The question addressed here is which pressure gives BiClO (P4/nmm) a lattice parameter a of 3.854 Å, with a tolerance of 0.003 Å. The answer is obtained from PBE+D3(BJ) calculations in VASP. The set of admissible settings is restricted to 0, 2, 4 and 6 GPa.

An initial calculation at 0 GPa yields 3.907 Å. With the value too high, the relation that pressure usually shortens the lattice parameters determines the side on which to continue. The run at 2 GPa returns 3.890 Å. Fitting a straight line to the two most recent runs gives an estimate of about 6.2 GPa. The nearest setting that can be used is 6 GPa, where the result is 3.852 Å. The deviation from 3.854 Å is within the tolerance. The search is therefore complete after three runs.

A complete record of the runs described above, in the order of execution, is given below.

```
pressure (GPa)	a (Å)
0	3.907
2	3.890
6	3.852
```